This section traces a search for the pressure at which the volume per atom of Zr2SN2 (P-3m1) equals 13.916 Å³, within 0.030 Å³, based on PBEsol calculations performed in Quantum ESPRESSO. It should be kept in mind that the calculations were restricted to 0, 2, 4 and 8 GPa.

A first calculation at 0 GPa gives a value of 14.228 Å³.
The current value is too high, and the physics offers a clear guide here: pressure lowers the volume per atom. Following this, the search turns to 2 GPa, where the value is 14.064 Å³.
From a linear estimate based on the last two runs, the target should lie near 3.8 GPa. A run at the nearest available setting, 4 GPa, gives 13.910 Å³.
The value falls within the tolerance, and the search stops here, having used three runs.